**Which of the crystals that contain fluorine reaches a target band gap**

Candidates from a set of 11 crystals that contain fluorine are calculated one at a time with PBEsol in VASP, until one shows a band gap of 4.017 eV within 0.200 eV. The table below lists the formation energy of each candidate from earlier calculations.

```
candidate,structure,formation energy (eV/atom)
ScInAg2F6,Fm-3m,-2.11
Lu2Cl3F3,P-6m2,-2.78
BaMg2F6,P-3m1,-3.46
ZrNF,half-Heusler,-2.42
Cs4Cl3F,Pm-3m,-2.12
KLaF4,P-6m2,-3.54
Ba2CuO2F,R-3m,-2.43
NiHgF3,cubic perovskite,-1.23
Cs2CoAgF6,Fm-3m,-2.07
K2CrF6,Fm-3m,-2.74
AlTlF4,I4/mcm,-2.99
```

Among crystals that contain fluorine, a higher formation energy mostly goes with a smaller band gap in earlier results. We use this trend to choose the next candidate.

Starting with Ba2CuO2F, we find a band gap of 2.274 eV.

Since the result is too low, the next candidate has a lower formation energy. For AlTlF4 (-2.99 eV/atom), we obtain 4.117 eV.

This crystal is the one sought, and the search ends.